We searched 15 crystals of space group P-42m for one with a maximum zone-centre phonon frequency without LO shift of 217.64 cm⁻¹, within 20.00 cm⁻¹, calculating the maximum zone-centre phonon frequency without LO shift of each candidate in turn with PET-OMat-S in UPET.

For each candidate, the volume per atom was available from previous calculations. These values are listed here.

| candidate | volume per atom (Å³) |
|---|---|
| Zn2CdP2 | 20.649 |
| Al4As2PN | 18.850 |
| Al2GaInN4 | 12.142 |
| Mn3PtF8 | 12.709 |
| Co8GeN | 12.144 |
| NaLi2CuMoSe4 | 24.997 |
| AlGa2BN4 | 9.827 |
| In4As2PN | 24.928 |
| In4SbAs2P | 30.497 |
| AlGa2AsN4 | 12.462 |
| B4As2PN | 11.235 |
| Mg3Cd3Sb4 | 31.164 |
| Al5Au4Sn3 | 21.041 |
| Mg3Cd3P4 | 23.110 |
| Si6GeSn | 22.459 |

The choice of the next candidate followed earlier results for crystals of space group P-42m, in which a larger volume per atom was mostly accompanied by a lower maximum zone-centre phonon frequency without LO shift.

We started with Al5Au4Sn3, which gave 294.50 cm⁻¹. That was too high, so a crystal with a larger volume per atom came next: Mg3Cd3P4, whose volume per atom was 23.110 Å³. It gave 322.55 cm⁻¹. With Mg3Cd3P4, the result moved away from the target although the rule of thumb suggested otherwise, so the volume per atom was not the only factor at work. The search continued. With the result too high, we chose NaLi2CuMoSe4, whose volume per atom of 24.997 Å³ was larger. Its calculation gave 344.07 cm⁻¹. NaLi2CuMoSe4 did not follow the rule of thumb, and its result ended further from the target. The volume per atom therefore did not fully decide the outcome, and we carried on. Because the last result was too high, In4SbAs2P, with a larger volume per atom of 30.497 Å³, was calculated next and gave 267.48 cm⁻¹. Because the last result was too high, Mg3Cd3Sb4, with a larger volume per atom of 31.164 Å³, was calculated next and gave 230.49 cm⁻¹. This was the crystal we had been looking for, and the search ended there.